## Finding a crystal with a given volume per atom among crystals of four elements

We searched 9 crystals of four elements for one with a volume per atom of 9.793 Å³, within 0.700 Å³, computing the volume per atom of each candidate in turn with PBEsol in GPAW 26.7.0. For each candidate the mean atomic mass was known beforehand, as the table shows.

| candidate | structure | mean atomic mass (u) |
|---|---|---|
| GaInAgPt | F-43m | 121.9 |
| ZrHfSi2O8 | I-4m2 | 37.8 |
| PbBiSbTe4 | I-4m2 | 149.8 |
| HfTaCrN3 | Imm2 | 75.6 |
| Re6GePbC2 | P4/mmm | 142.1 |
| CuAgPdSn | Pmm2 | 99.1 |
| ZrTa2PbSe8 | Cm | 107.7 |
| ZrHf2SiO8 | Amm2 | 50.4 |
| InNiAuPd | P3m1 | 119.2 |

In earlier results for crystals of four elements, the volume per atom was mostly larger where the mean atomic mass was higher. The search uses this as a guide. The first candidate is InNiAuPd, whose volume per atom comes out as 15.918 Å³. The value is above the target, and the next candidate therefore has a lower mean atomic mass. For CuAgPdSn, with 99.1 u, the result is 15.986 Å³. The result for CuAgPdSn moved away from the target, against the rule of thumb, so the mean atomic mass is clearly not all that counts. We continued the search nonetheless. Since the result is too high, we chose HfTaCrN3, whose mean atomic mass is lower at 75.6 u, and obtained 10.253 Å³. This is within the tolerance, so the crystal sought has been found after three runs.